For SrCaTi2O6 (I-42m), the biaxial strain in the (001) plane is sought at which the minimum direct gap equals 3.75 eV within 0.02 eV. All runs use HSE06 in VASP. Relaxed structures served as input, obtained beforehand with r2SCAN. The data cover the settings -3.6, -2.4, -1.2 and 0 % and no others.

The search begins at 0 %, with a result of 3.62 eV. Too low a value at the very first setting, which lies at one end of the range, leaves settings on one side only. Of these, -1.2 % is tried next and gives 3.70 eV.

A straight line through the last two runs reaches the target at about -1.9 %. The nearest available setting is -2.4 %, which gives 3.78 eV. The target of 3.75 eV lies between the results for the neighbouring settings -2.4 % and -1.2 %, but neither result is within the tolerance. The closest is -2.4 %, with 3.78 eV. A straight line between the two results reaches the target at about -2.0 %.

In the table that follows, each run is given in the order it was carried out.

```
strain (%)  minimum direct gap (eV)
0                              3.62
-1.2                           3.70
-2.4                           3.78
```